# Search among crystals that contain boron for a specified band gap

Which of 13 crystals that contain boron has a band gap of 5.165 eV, to within 0.200 eV? Candidates are calculated one after another with HSE06 in VASP. The crystal structures had been relaxed with r2SCAN+D3(BJ) before these calculations were performed.

For all candidates, the mean atomic mass is available in advance, as shown below.

| candidate | mean atomic mass (u) |
|---|---|
| AlB3P4 (Pmm2) | 22.9 |
| Al2GaB3N6 (P-6m2) | 20.0 |
| B2PN (P-6m2) | 16.7 |
| Al3B5N8 (P-6m2) | 15.4 |
| InB2N3 (R32) | 29.7 |
| AlB2N3 (P-3m1) | 15.1 |
| AlB7N8 (Fmm2) | 13.4 |
| AlB2N3 (R32) | 15.1 |
| Al2InB3N6 (P-6m2) | 23.8 |
| AlB3N4 (Pmm2) | 14.4 |
| AlB3N4 (P-6m2) | 14.4 |
| AlB3Sb4 (Pmm2) | 68.3 |
| Al3B5N8 (Amm2) | 15.4 |

Among crystals that contain boron, earlier results indicate that a higher mean atomic mass mostly goes with a smaller band gap. The choice of candidates follows this trend.

For the first candidate, B2PN, the calculation yields 0.770 eV.

This lies below the target. With its lower mean atomic mass of 13.4 u, AlB7N8 is calculated next and gives 5.034 eV.

The deviation from the target is within the tolerance, which identifies this crystal as the one sought.